### Searching crystals of three elements for a chosen isotopically pure lattice thermal conductivity at 300 K

An isotopically pure lattice thermal conductivity at 300 K of 21.1 W/(m K), within 1.0 W/(m K), is wanted from one of 10 crystals of three elements. Calculations with PET-OMat-S+D3(BJ) in UPET 0.3.1 test the candidates one after another. Earlier calculations give the Debye temperature of each candidate:

```
candidate,elastic Debye temperature (K)
Zn3CdO4 (Pmm2),337
Ga3InSb4 (P-43m),225
Zn3CdO4 (P-4m2),321
CsZnSb (P-6m2),189
Zn2HgS3 (R3m),261
Mg4ZnO5 (I4/mmm),803
Ga2AsP (P-4m2),363
CuInS2 (P-4m2),272
Ga5AsP4 (Imm2),398
CuSi2P3 (Imm2),504
```

A guide for crystals of three elements: when the Debye temperature is higher, the isotopically pure lattice thermal conductivity at 300 K is mostly higher. Earlier results show this. First comes Zn2HgS3, with a result of 2.4 W/(m K). The value is too low. Next comes CuSi2P3, whose Debye temperature is higher, at 504 K. It gives 21.3 W/(m K). This is the crystal we looked for.